The volume per atom of crystals of three elements: locating a match

The task: find, among 14 crystals of three elements, a crystal whose volume per atom equals 18.78 Å³ to within 0.80 Å³. PET-MAD-S 1.6+D3(BJ) calculations in UPET handle one candidate at a time. For each candidate, the mean atomic mass is already known:

| candidate | structure | mean atomic mass (u) |
|---|---|---|
| TiSi3C4 | P3m1 | 22.5 |
| CaZn2P2 | P-3m1 | 46.6 |
| ZrTiO4 | I4_1/a | 33.8 |
| CdH2O2 | P-3m1 | 29.3 |
| Si2CN4 | Aea2 | 17.7 |
| Mg2GeO4 | spinel | 26.5 |
| Si2SnO6 | C222 | 30.1 |
| InB3N4 | Imm2 | 25.4 |
| Hg2TeSe | P-4m2 | 151.9 |
| Bi3SbS6 | R3m | 94.1 |
| Li3BiS3 | R3c | 46.6 |
| Ga3Te2Se | Cm | 90.6 |
| Y2Si2O7 | C2/m | 31.5 |
| Al2SiO5 | Cmcm | 20.3 |

Among crystals of three elements, a higher mean atomic mass mostly goes with a larger volume per atom, according to earlier results. This guides our choice of candidates.

We start with InB3N4, which gives 11.61 Å³. The result falls short of the target. Next comes CaZn2P2, whose mean atomic mass is higher at 46.6 u, and it yields 18.63 Å³. This meets the target 18.78 Å³, so this crystal is the one we look for. The search ends after two runs.